The aim is to find which of 13 crystals of space group I-42m that contain arsenic has a Young's modulus of 91.25 GPa, within 2.00 GPa. The Young's modulus is calculated with PET-OMAD-S in UPET, one candidate at a time.

Earlier calculations give the formation energy of each candidate, as listed in the following table.

| candidate | formation energy (eV/atom) |
|---|---|
| Al4SbAs2P | -0.3704 |
| Ag3AsS4 | -0.0713 |
| In4SbAsP2 | -0.1449 |
| Na4Mg3ZnAs4 | -0.5702 |
| Al4As3P | -0.4635 |
| Ga4SbAs3 | -0.2518 |
| Al4AsP3 | -0.5326 |
| In4SbAs3 | -0.1582 |
| In4As3P | -0.1978 |
| Ga4SbAsP2 | -0.2747 |
| Al8Bi2SbAs5 | -0.2183 |
| Al4SbAs3 | -0.3377 |
| In4SbAs2P | -0.1573 |

Earlier results for crystals of space group I-42m that contain arsenic show that those with a higher formation energy mostly have a lower Young's modulus. This guides the choice of candidates.

The calculation for Al8Bi2SbAs5, the first candidate, gives 76.00 GPa. The value falls short of the target. The next choice is Al4SbAs3, which has a lower formation energy of -0.3377 eV/atom, and the calculation gives 88.01 GPa. From the last two results, a linear estimate puts the target at a formation energy of about -0.3699 eV/atom. The best match among the remaining candidates is Al4SbAs2P, with -0.3704 eV/atom. It gives 91.43 GPa. This is close enough to the target of 91.25 GPa, and the search among the crystals ends here.